Selecting one of the crystals with the half-Heusler structure by its longitudinal speed of sound

Among 10 crystals with the half-Heusler structure, one is sought whose longitudinal speed of sound lies within 0.1 km/s of 5.4 km/s. Each candidate is calculated in turn with PBE in VASP. The mean nearest-neighbour distance of each candidate is known from earlier calculations and is listed below.

\begin{tabular}{lr}
\hline
candidate & mean nearest-neighbour distance (Å) \\
\hline
NaBeAs & 2.534 \\
TaNiSi & 2.454 \\
LiMgAl & 2.726 \\
CoMoSi & 2.402 \\
RuMoSi & 2.514 \\
NaLiS & 2.688 \\
CoPtSi & 2.423 \\
NiMoSi & 2.427 \\
LiMgSb & 2.763 \\
YPtSb & 2.865 \\
\hline
\end{tabular}

The choice is guided by earlier results for crystals with the half-Heusler structure: in most of them, a larger mean nearest-neighbour distance is accompanied by a lower longitudinal speed of sound. LiMgSb is calculated first, giving a longitudinal speed of sound of 4.0 km/s. Below target. Next: TaNiSi, smaller mean nearest-neighbour distance (2.454 Å). Result: 5.4 km/s. This crystal meets the target of 5.4 km/s, which concludes the search after two runs.